In this exercise, we look for the strain along [100] under uniaxial stress at which Hf2Ni2Si3Ge (Pm) has a density of states near the Fermi level of 0.404 states/eV per atom, to within 0.007 states/eV per atom. The calculations use PBE in Quantum ESPRESSO. You can only run the calculation at the following settings: -2, -1, 0, +1 and +2 %.

Starting at 0 %, we obtain 0.460 states/eV per atom. We are above the target. To find out which direction helps, we run at -2 % as well, which gives 0.400 states/eV per atom. The result is within the tolerance, and the search is finished after two runs.